Aim: among 11 crystals with the hcp structure, find one with an elastic constant C44 of 28 GPa (tolerance 5 GPa). Each candidate is calculated in turn with PBE, using VASP. Mean nearest-neighbour distance for each candidate, from earlier calculations:

| candidate | mean nearest-neighbour distance (Å) |
|---|---|
| Zr | 3.193 |
| Li | 3.052 |
| Tc | 2.713 |
| Ru | 2.660 |
| Ni | 2.483 |
| Ti | 2.873 |
| Ir | 2.737 |
| In | 3.363 |
| Cu | 2.559 |
| Au | 2.922 |
| Co | 2.475 |

Past results for crystals with the hcp structure: where the mean nearest-neighbour distance is larger, the elastic constant C44 is mostly lower. Choosing candidates on that basis.

Began with Ru and got 190 GPa. Since the last result is too high, tried Zr (a larger mean nearest-neighbour distance, 3.193 Å) and got 26 GPa. Match found: this is the crystal that was looked for. Search closed.